Our aim is a crystal with a band gap of 7.70 eV, within 0.30 eV, among 14 crystals that contain fluorine. We calculate candidates one after the other with HSE06@PBE in GPAW. The crystal structures come from an earlier relaxation with PBE.

For every candidate, the mean atomic mass is known in advance. The table lists it.

| candidate | structure | mean atomic mass (u) |
|---|---|---|
| CsKF2 | P4/mmm | 53 |
| Lu2Y2N3F3 | Pm | 63 |
| Li2BiAsF12 | P-1 | 33 |
| ZnPb2F6 | I4/mmm | 66 |
| Li2BiPF12 | P-1 | 30 |
| BeF2 | P3_121 | 16 |
| LiPF6 | R-3 | 19 |
| CsTlF3 | Fm-3m | 79 |
| SrMgF4 | P4/mmm | 31 |
| Sr2NF | R-3m | 52 |
| Rb2GeF6 | P-3m1 | 40 |
| CsBe2BO3F2 | R32 | 28 |
| CsNaF2 | P4/mmm | 48 |
| CsRbF2 | P4/mmm | 64 |

For crystals that contain fluorine, earlier results show that the band gap mostly falls as the mean atomic mass rises, with a higher mean atomic mass giving a smaller band gap. This steers the search.

We start with Sr2NF, which gives 2.46 eV.

The result is too low, so we move to a crystal with a lower mean atomic mass: BeF2, with 16 u. It gives 10.45 eV.

A linear estimate from the last two results suggests a mean atomic mass of roughly 28 u. The closest remaining candidate is CsBe2BO3F2, with 28 u, whose calculation yielded 7.65 eV.

This is the crystal in question, and the search ends after three runs.